Among 13 crystals that contain indium, one with an elastic constant C44 of 32.03 GPa, within 2.00 GPa, is wanted. The calculations are done with PET-OMAD-S+D3(BJ) in UPET, candidate by candidate.

For each candidate we already have the mean nearest-neighbour distance from previous calculations:

<table>
<tr><th>candidate</th><th>structure</th><th>mean nearest-neighbour distance (Å)</th></tr>
<tr><td>Ga2InSb3</td><td>P3m1</td><td>2.64</td></tr>
<tr><td>InPS4</td><td>I-4</td><td>2.12</td></tr>
<tr><td>Y2Al5InN8</td><td>R-3m</td><td>2.12</td></tr>
<tr><td>AlIn4As5</td><td>R3m</td><td>2.55</td></tr>
<tr><td>NaSrIn3P4</td><td>P-43m</td><td>2.62</td></tr>
<tr><td>In4GeP2Te</td><td>I-42m</td><td>2.59</td></tr>
<tr><td>AlGaIn2Sb4</td><td>R3m</td><td>2.68</td></tr>
<tr><td>GaInP2</td><td>P-4m2</td><td>2.39</td></tr>
<tr><td>Al2GaIn2N5</td><td>R3m</td><td>1.94</td></tr>
<tr><td>In2SbP</td><td>P3m1</td><td>2.59</td></tr>
<tr><td>In5SbP4</td><td>R3m</td><td>2.54</td></tr>
<tr><td>AlIn2P3</td><td>P3m1</td><td>2.43</td></tr>
<tr><td>Ga6InN7</td><td>R3m</td><td>1.94</td></tr>
</table>

The choice of candidate is guided by earlier results for crystals that contain indium, in which a larger mean nearest-neighbour distance mostly came with a lower elastic constant C44.

The first candidate is Ga6InN7, with an elastic constant C44 of 74.27 GPa. That is too high. Moving to a larger mean nearest-neighbour distance, we take GaInP2, whose mean nearest-neighbour distance is 2.39 Å. Its result is 45.52 GPa. Too high. The next choice is In5SbP4, with a larger mean nearest-neighbour distance of 2.54 Å, and it yields 12.18 GPa. Drawing a straight line through the previous two points, the target should be near a mean nearest-neighbour distance of 2.45 Å. The nearest remaining candidate is AlIn2P3, at 2.43 Å, which gives 28.46 GPa. The search ends without finding the crystal. As the rule guiding the search and the results so far suggest, its mean nearest-neighbour distance should be between 2.39 Å and 2.43 Å. No candidate that has not yet been tried lies in this interval. Of the crystals computed, AlIn2P3 gave the closest value, 28.46 GPa.